### Finding the biaxial strain in the (001) plane that gives SiGe4Sn3 (Cm) a chosen mean nearest-neighbour distance

The biaxial strain in the (001) plane is varied until the mean nearest-neighbour distance of SiGe4Sn3 (Cm) comes to 2.5082 Å, within 0.0008 Å. The runs use PBEsol in the unnamed code. Only -1, -0.5, 0, +0.5 and +1 % are possible as settings for the runs.

The first setting is 0 %, and it gives 2.5100 Å. The current result is too high, and stretching a crystal usually moves its atoms apart. The search therefore continues with −0.5 %, which gives 2.5058 Å. Among the available settings, none hits the target. The results for −0.5 % and 0 % bracket 2.5082 Å, and these two settings are neighbours. The better of them is 0 %, with 2.5100 Å. By linear interpolation, the target would be reached at roughly −0.21 %.